## A search over biaxial strain in the (0001) plane for a target minimum optical phonon frequency of SiH (P-3m1)

The question here is which biaxial strain in the (0001) plane gives SiH (P-3m1) a minimum optical phonon frequency of 408.6 cm⁻¹, within 0.9 cm⁻¹. We calculate the minimum optical phonon frequency with PET-MAD-S 1.6+D3(BJ), using UPET 0.3.1. Our runs are limited to the settings -3, -2, -1 and 0 %.

We begin with a run at 0 %, which gives 397.5 cm⁻¹. I start at one end of the range, and the result falls short. This leaves settings on one side only. With -2 %, the value becomes 408.7 cm⁻¹. Since the value is within the tolerance, the search ends.